**Picking from crystals of two elements by maximum lasting d-shell moment**

I look for a maximum lasting d-shell moment of 0.29 μB, within 0.02 μB, among 10 crystals of two elements. The calculations are done with PBEsol+DMFT in w2dynamics, one crystal at a time. For the structures I relied on a prior relaxation with PBEsol, a separate method from the one behind these numbers. The calculations assume a paramagnet at 600 K. From earlier calculations I already know the maximum instantaneous d-shell moment of each candidate:

```
candidate    structure  max. instantaneous moment of a d shell (μB)
Al3Fe2          I4/mmm                                        1.625
NiS          NiAs type                                        1.086
CoPb            P6/mmm                                        1.419
Ni2Ir7           P-31m                                        1.070
AgRu         CsCl type                                        1.674
NiSe2             Pa-3                                        1.074
YNi2       cubic Laves                                        1.021
PdSe2             Pa-3                                        0.895
Nb2C         CdI2 type                                        1.679
CoNi              R-3m                                        1.635
```

I rely on a pattern seen earlier for crystals of two elements: those with a larger maximum instantaneous d-shell moment mostly show a larger maximum lasting d-shell moment.

The first candidate is CoNi. It gives 0.87 μB.

Since the value lies above the target, I choose a crystal with a smaller maximum instantaneous d-shell moment. This is PdSe2 (0.895 μB), which gives 0.08 μB.

A linear estimate from the last two runs gives a maximum instantaneous d-shell moment of about 1.092 μB. The closest candidate still available is NiS, at 1.086 μB, and it comes out at 0.18 μB.

The value falls short, so I look for a larger maximum instantaneous d-shell moment and pick CoPb, at 1.419 μB. Its result is 0.29 μB.

That is within the tolerance, so this is the crystal I was looking for.